Finding a match for a specified maximum zone-centre phonon frequency without LO shift among crystals of three elements

To find a crystal among 14 crystals of three elements whose maximum zone-centre phonon frequency without LO shift equals 839.8 cm⁻¹ within 10.0 cm⁻¹, we calculated the maximum zone-centre phonon frequency without LO shift candidate by candidate using LDA in SIESTA.

The table below lists the volume per atom of each candidate, as known from earlier calculations.

```
candidate          volume per atom (Å³)
CdPbO3 (R-3)                       13.6
SnSiO4 (Cmmm)                       9.9
Al2CoPt (Heusler)                  12.6
Mn2FeSb (F-43m)                    12.5
WTeSe (P-3m1)                      21.7
TaNbP2 (Imm2)                      15.3
Mg5TeSe4 (I-4m2)                   27.0
CdAu3Sn (P3m1)                     19.9
HgCdTe2 (P3m1)                     33.5
MgZnSe2 (R-3m)                     19.1
LiInSe2 (P-4m2)                    24.9
WSnSe4 (P-6m2)                     22.1
Na6BiSb (P-6m2)                    28.1
GaAlSb2 (R-3m)                     23.1
```

Earlier results for crystals of three elements show that those with a larger volume per atom mostly have a lower maximum zone-centre phonon frequency without LO shift, and this trend guided the choice among the candidates.

The first candidate, Al2CoPt, gives a maximum zone-centre phonon frequency without LO shift of 348.5 cm⁻¹.

The value falls short of the target, and we therefore selected SnSiO4, whose volume per atom of 9.9 Å³ is smaller. Its calculation gives 844.3 cm⁻¹.

Its value matches the target of 839.8 cm⁻¹ within the tolerance, so this is the crystal that was sought.